Question: at which strain along [001] under uniaxial stress does the minimum direct gap of KLaTi2O6 (Amm2) reach 3.153 eV, within 0.020 eV? Calculations with mBJ in VASP 6.6.1 are used to find out. Geometries come from an earlier relaxation with PBE. Calculations are limited to -2, -1, 0, +1 and +2 %.

At +2 % the result is 3.490 eV. First run used the outermost setting, and the value was too high. That leaves settings on one side only. Next: 0 %, which gives 3.365 eV. Right direction, too short a step. The next run at -1 % gives 3.303 eV. Continuing past the last setting, -2 % is tried and yields 3.139 eV. Close enough to 3.153 eV. Stopped after four runs. An interpolated estimate for exactly 3.153 eV is about -1.91 %.